Which of 15 films with (10-10) faces has an electron affinity of 3.96 eV, within 0.09 eV? We calculate the electron affinity one candidate at a time with PBE in Quantum ESPRESSO 7.5.

We start from the band gap of the candidates, which earlier calculations provide and the following table shows.

| candidate | crystal structure | film | band gap (eV) |
|---|---|---|---|
| Zn3Si2GeN6(10-10) | P31m | 9.4 Å | 0.730 |
| K2TiF6(10-10) | P-3m1 | 10.1 Å | 4.809 |
| InAs(10-10) | wurtzite | 11.3 Å | 0.522 |
| CuCl(10-10) | wurtzite | 9.9 Å | 1.252 |
| CdTe(10-10) | – | 12 Å, Te at the surface | 1.182 |
| K2Si2Pb2O7(10-10) | P-3 | 5.0 Å | 3.229 |
| Y2Sc4Al3N9(10-10) | – | 8 Å, Y at the surface | 0.433 |
| CsInI2(10-10) | P-3m1 | 17.9 Å | 2.463 |
| Ca2PbF6(10-10) | P-3m1 | 7.0 Å | 4.692 |
| CdSn2Te3(10-10) | P-3m1 | 3.9 Å | 0.340 |
| InN(10-10) | wurtzite | 9.3 Å | 0.344 |
| ScAl2Ga3N6(10-10) | P31m | 4.9 Å | 1.679 |
| ZnS(10-10) | P6_3mc | 10.0 Å | 1.901 |
| BP(10-10) | wurtzite | 13.9 Å | 0.514 |
| Si(10-10) | R-3 | 3.4 Å, H-capped | 2.658 |

Earlier results on films with (10-10) faces guide the search. In that group, crystals whose band gap is larger mostly have a smaller electron affinity.

The search begins with InAs(10-10) and obtains 4.35 eV.

The result exceeds the target. Next comes CdTe(10-10), whose band gap is larger at 1.182 eV, and it yields 4.12 eV.

Fitting a straight line to the last two results places the target at a band gap of about 1.641 eV. ScAl2Ga3N6(10-10), at 1.679 eV, is the closest of those left, and its result is 4.03 eV.

This meets the target 3.96 eV, so this crystal is the one we look for. The search ends after three runs.